Goal: find the share of Mg replaced by Zn at which the lattice parameter c of MgSiN2 (Pna2_1) reaches 5.018 Å, within 0.002 Å. Calculations with PBEsol in the unnamed plane-wave code. We can compute at 0, 25, 50, 75 and 100 %, and at no setting in between.

Run 1: 50 %, result 5.013 Å.
Too low, and the direction is not yet known. Second run at 25 %: 5.004 Å.
Straight-line estimate: 64 %. Next run at 75 %, the nearest available, returns 5.019 Å.
This is within tolerance of the target, so the search ends.